# Finding the share of Mg replaced by Ca at which MgHgO2 (R-3m) reaches a target bulk modulus

The question addressed here is which share of Mg replaced by Ca brings the bulk modulus of MgHgO2 (R-3m) to 75 GPa, to within 1 GPa, and it is answered by a series of revPBE0 calculations with the unnamed code. Within the present set of calculations, the setting can take only the values 0, 33.3, 66.7 and 100 %, and values in between are not accessible.

Starting at 100 %, we obtain 67 GPa. The extreme setting used in the first run produced a value that was too low, which leaves only one side of the range open. The run with 66.7 % follows and gives 75 GPa. That is close enough to the target, so the search stops at this point, having taken two runs.